Finding the strain along [111] under uniaxial stress that gives BaZrO3 (cubic perovskite) the wanted maximum zone-centre phonon frequency without LO shift

We look for the strain along [111] under uniaxial stress at which BaZrO3 (cubic perovskite) has a maximum zone-centre phonon frequency without LO shift of 495 cm⁻¹, within 1 cm⁻¹, and run PET-MAD-S 1.6 calculations in UPET to find it. The workflow accepts only -2.4, -1.2, 0, +1.2 and +2.4 % as settings, so the answer has to come from this list.

We start at 0 % and get 485 cm⁻¹. Since the value is too low and one point gives no direction, we add a run at −1.2 %, which yields 495 cm⁻¹. That is close enough to the target of 495 cm⁻¹, and the search ends.